The question here is which biaxial strain in the plane normal to [001] gives B (R-3m) a band gap of 1.39 eV, within 0.03 eV, and we settled it with PBEsol calculations in the unnamed code. The available runs are restricted to -3.44, 0, +0.38 and +1.43 %, and intermediate settings were not computed.

Starting at 0 %, we obtain 1.34 eV. As the result is too low and the direction is not yet known, a second run at +1.43 % followed, giving 1.58 eV. From a straight line through the two latest points, the target should lie at about +0.30 %. The closest setting, +0.38 %, gives 1.41 eV. This lies within the tolerance around the target of 1.39 eV, so the search ends after three runs.

Taken together, the runs described above are shown in the table below in the sequence in which they were done.

```
strain (%)  band gap (eV)
0                    1.34
1.43                 1.58
0.38                 1.41
```